# Tuning the volume per atom of GeSnSeS (Pmc2_1) by varying the strain along [001] under uniaxial stress

At which strain along [001] under uniaxial stress does the volume per atom of GeSnSeS (Pmc2_1) reach 24.11 Å³, within 0.01 Å³? Answered by rev-vdW-DF2 calculations in VASP 6.6.1. The settings are limited to 0, +0.5, +1 and +1.5 %.

Beginning at 0 %: 23.95 Å³. The value is too low. Since stretching a crystal usually gives it more volume, the next setting is +1 %, which gives 24.11 Å³. This is within tolerance, and the search ends after two runs.